The question was at which strain along [001] under uniaxial stress the volume per atom of TiO2 (Pnma) comes to 11.387 Å³, within 0.009 Å³. We answered it with r2SCAN calculations in the unnamed plane-wave code. Runs can be performed at -1.2, 0, +1.2 and +2.4 %, and at no other setting.

At 0 %, the first calculation gave 11.333 Å³. So far the result is too low. It is known that stretching a crystal usually gives it more volume. The search therefore moves to +2.4 %. There the value is 11.452 Å³. A linear estimate from the last two runs places the target near +1.1 %. We used the nearest available setting, +1.2 %, and obtained 11.390 Å³. This lies within the tolerance of the target value. No further runs are needed.